## Which of the films with (010) faces that contain germanium has the work function we are after?

Using PBE in VASP 6.6.1, we look for a crystal with a work function of 4.753 eV, within 0.030 eV, among 13 films with (010) faces that contain germanium. The candidates are calculated one by one.

The table below lists the mean nearest-neighbour distance for each candidate, taken from earlier calculations.

<table>
<tr><th>candidate</th><th>crystal structure</th><th>film</th><th>mean nearest-neighbour distance (Å)</th></tr>
<tr><td>PdGe(010)</td><td>Pnma</td><td>7.1 Å</td><td>2.49</td></tr>
<tr><td>NiPtGe2(010)</td><td>P2_1/m</td><td>3.6 Å</td><td>2.45</td></tr>
<tr><td>W2Si2GeC(010)</td><td>–</td><td>8 Å, C at the surface</td><td>2.30</td></tr>
<tr><td>WSiGe(010)</td><td>–</td><td>8 Å, Ge at the surface</td><td>2.59</td></tr>
<tr><td>NiGe(010)</td><td>Pnma</td><td>7.0 Å</td><td>2.35</td></tr>
<tr><td>Ni2Ge(010)</td><td>Pnma</td><td>5.8 Å</td><td>2.39</td></tr>
<tr><td>ZrSiGe(010)</td><td>Fdd2</td><td>4.6 Å</td><td>2.56</td></tr>
<tr><td>Ga2GeSn3(010)</td><td>–</td><td>8 Å, Ga at the surface</td><td>2.78</td></tr>
<tr><td>Ni2Pd2PtSi2Ge(010)</td><td>–</td><td>12 Å, Pt at the surface</td><td>2.37</td></tr>
<tr><td>Ni2Pd2Si2GeSn(010)</td><td>–</td><td>12 Å, Sn at the surface</td><td>2.41</td></tr>
<tr><td>W2Si3Ge(010)</td><td>Amm2</td><td>9.2 Å</td><td>2.54</td></tr>
<tr><td>PdPtGe2(010)</td><td>Pmc2_1</td><td>6.3 Å</td><td>2.48</td></tr>
<tr><td>ZnAuGe2(010)</td><td>Pmn2_1</td><td>13.0 Å</td><td>2.64</td></tr>
</table>

For films with (010) faces that contain germanium, a larger mean nearest-neighbour distance mostly goes with a smaller work function, according to earlier results. This helps us decide which candidate to try.

We start with ZrSiGe(010). Its work function is 3.849 eV. The value is too low, so we choose W2Si2GeC(010), which has a smaller mean nearest-neighbour distance of 2.30 Å. The calculation gives 4.734 eV. This lies within the tolerance of the target, so we have found our crystal.